The minimum direct gap of ZnAlPS (R3m) should come to 1.997 eV, within 0.008 eV. Calculations in GPAW with LDA show at which thickness of a film with (11-20) faces this happens. The geometries are those relaxed beforehand with HSE06. Runs are possible only at 5.7, 9.6, 13.4 and 17.2 Å.

A run at 9.6 Å opens the search with 1.975 eV. The value lies below the target, and a single point gives no direction. We therefore try 5.7 Å and get 1.143 eV. The last step went the wrong way, so the next run lies on the other side, at 13.4 Å. It gives 1.995 eV. That is within the tolerance. The search ends after three runs.